Searching among lanthanum-doped crystals for a target change in volume per atom

The question in this part is which of 13 lanthanum-doped crystals has a change in volume per atom of 4.765 %, within 0.400 %, where the change in volume per atom is calculated for one candidate at a time with r2SCAN in the unnamed plane-wave code.

Earlier calculations provide the distance to the site's neighbours of all the candidates, and these values are collected in the following table.

```
candidate    crystal structure                      defect  mean distance to neighbours (Å)
YB4                     P4/mbm  La-doped, cell of 40 atoms                            2.854
VO2                   P4_2/mnm  La-doped, cell of 24 atoms                            2.341
BaMg2Zn2Si3              P-4m2  La-doped, cell of 32 atoms                            3.388
ThPt2              cubic Laves  La-doped, cell of 24 atoms                            3.274
TiO2                  I4_1/amd  La-doped, cell of 30 atoms                            2.316
ThIr2              cubic Laves  La-doped, cell of 24 atoms                            3.224
MoN                     P6_3mc  La-doped, cell of 32 atoms                            2.403
Ba2AlOsO6                Fm-3m  La-doped, cell of 30 atoms                            2.721
SrTiO3                  I4/mcm  La-doped, cell of 40 atoms                            2.724
YP                   rock salt  La-doped, cell of 32 atoms                            2.915
Ba3P4                     Fdd2  La-doped, cell of 28 atoms                            3.169
Ac2ZnPb                Heusler  La-doped, cell of 32 atoms                            3.462
Ba6NO3F2                  C2/m  La-doped, cell of 36 atoms                            2.583
```

The choice of candidates was guided by earlier results for lanthanum-doped crystals, which show that those with a larger distance to the site's neighbours mostly have a smaller change in volume per atom. The first candidate is La-doped Ba6NO3F2, whose change in volume per atom comes out as -1.322 %. This is too low, so the next candidate should have a smaller distance to the site's neighbours: La-doped TiO2, with a distance to the site's neighbours of 2.316 Å, which gives 7.590 %. The last two results give a straight line that reaches the target at a distance to the site's neighbours of roughly 2.401 Å, and La-doped MoN, whose distance to the site's neighbours of 2.403 Å is nearest among those left, gives 4.568 %. As this falls within the allowed deviation from 4.765 %, this crystal is the one that was sought, and the search stopped here.